Choosing among crystals that contain selenium by density of states near the Fermi level

Using GPAW with LDA+SOC, we calculate the density of states near the Fermi level of 10 crystals that contain selenium, one at a time, looking for a value of 0.470 states/eV per atom within 0.020 states/eV per atom. Before these calculations, all structures were relaxed using rev-vdW-DF2. The table below lists the mean atomic mass of each candidate, which is already known.

| candidate | structure | mean atomic mass (u) |
|---|---|---|
| GeSe | zinc blende | 75.80 |
| NbReSe3S | P3m1 | 91.35 |
| Al2CuGeSe5 | P3m1 | 65.00 |
| TaMoSe4 | P-6m2 | 98.80 |
| Ga2Ge2Se5 | P-3m1 | 75.51 |
| TaMoTe2Se2 | P-6m2 | 115.01 |
| AlCuSe2 | Amm2 | 62.12 |
| TaReSe4 | P-6m2 | 113.84 |
| TaWSe4 | P-6m2 | 113.45 |
| GeSe | NiAs type | 75.80 |

Previous work on crystals that contain selenium shows that a higher mean atomic mass mostly comes with a higher density of states near the Fermi level, which gives us a sensible order in which to try the candidates.

We start with TaMoSe4. Its density of states near the Fermi level is calculated to be 0.402 states/eV per atom. Too low. A higher mean atomic mass should help, so TaReSe4 is next, with a mean atomic mass of 113.84 u. It gives 0.766 states/eV per atom. This is too high, so the next candidate should have a lower mean atomic mass: TaWSe4, with 113.45 u. It gives 0.413 states/eV per atom. After three runs, the search stops without a match. Judging by the results so far and the rule that guided the search, the crystal we want should have a mean atomic mass between 113.45 u and 113.84 u, but none of the untried candidates falls in that range. The closest result was that of TaWSe4, at 0.413 states/eV per atom.